The aim of this part is to find the strain along [0001] under uniaxial stress at which the density of Al3CoAu (P3m1) reaches 7.656 g/cm³, to within 0.008 g/cm³, using LDA calculations in VASP 6.6.1. Only the settings -2, -1, 0, +1 and +2 % were available for the runs.

The search begins at 0 %, where the result is 7.600 g/cm³. Physics gives a clear hint here: stretching a crystal usually lowers its density. With the value too low, the next setting to try was -1 %, and it produced 7.640 g/cm³.

The last step went in the right direction but not far enough, so the next run was made further on at -2 %, which gives 7.680 g/cm³. Neither -2 % nor -1 % meets the tolerance, although the target of 7.656 g/cm³ lies between their results and the two settings are neighbours. The closest result is 7.640 g/cm³, from -1 %. Drawing a straight line between both results gives about -1.4 % for the target.

The table below lists all of the runs described above, in the order in which they were carried out.

| strain (%) | density (g/cm³) |
|---|---|
| 0 | 7.600 |
| -1 | 7.640 |
| -2 | 7.680 |